For Co5Pd2 (R-3m), we search for the share of Pd replaced by Ag that gives a density of states near the Fermi level of 1.066 states/eV per atom, within 0.006 states/eV per atom, using PBE as implemented in VASP 6.6.1. We compute this quantity only at 0, 25, 50, 75 and 100 %.

We start at 50 % and obtain 1.040 states/eV per atom. This lies below the target, and one point cannot show how the value changes, so a second run follows at 100 %. It gives 0.977 states/eV per atom. A linear estimate from the last two runs puts the target near 29 %, so we run at 25 %, the closest available setting, and obtain 1.069 states/eV per atom. This result lies within the tolerance, and the search ends.